For Na4MnSN2 (P4/mmm), the pressure is to be found at which the volume per atom comes to 13.87 Å³, with a tolerance of 0.06 Å³. The runs are done with r2SCAN in VASP. No settings other than 0, 1.5, 3, 4.5 and 6 GPa are accessible for the runs.

At 0 GPa, a value of 15.07 Å³ is found in the first run. It is known that pressure lowers the volume per atom. With the current value too high, the search was therefore moved to 1.5 GPa, which gave 14.66 Å³. Linear estimation from the last two runs points to about 4.4 GPa, so 4.5 GPa is used as the nearest setting. This yields 14.11 Å³. From a straight line through the last two results, the target is expected near 5.8 GPa. The run is made at 6 GPa and gives 13.87 Å³. With this, the target of 13.87 Å³ is met within the tolerance, and the search is ended.